### Searching for a wanted density across crystals that contain indium

Our goal is a crystal with a density of 4.93 g/cm³, within 0.30 g/cm³, chosen from 11 crystals that contain indium. The calculations use r2SCAN in VASP 6.6.1, and we run them for one candidate at a time. Before we start, it helps to look at the known mean atomic mass of each candidate, listed below.

| candidate | mean atomic mass (u) |
|---|---|
| GaIn3Te4 (I422) | 116 |
| GaIn3Se4 (I-42m) | 91 |
| InCu2Au2Sb (I4mm) | 126 |
| ZnInSiN3 (Cc) | 42 |
| ScInCu2O4 (P2/m) | 44 |
| ScZrInC (P-6m2) | 66 |
| Ga2InSbP2 (Imm2) | 73 |
| InCuAg (P-6m2) | 95 |
| InAgAu2 (F-43m) | 154 |
| AlInP2 (P3m1) | 51 |
| YSc4InN6 (Cm) | 39 |

Earlier results for crystals that contain indium show that those with a higher mean atomic mass mostly have a higher density as well. We can use this to guide our choice among the candidates.

We begin the search with GaIn3Te4. The result is 5.96 g/cm³. The result is above the target. Moving to a lower mean atomic mass leads to GaIn3Se4, whose mean atomic mass is 91 u. The calculation gives 5.56 g/cm³. Joining the last two results with a straight line points to a mean atomic mass near 52 u. We choose AlInP2, whose mean atomic mass of 51 u is closest, and get 3.68 g/cm³. From a straight line through the two most recent results, we aim for a mean atomic mass of about 78 u. The nearest candidate left is Ga2InSbP2, at 73 u, and the calculation gives 4.94 g/cm³. Because this result is within the tolerance, this crystal is the one we were looking for.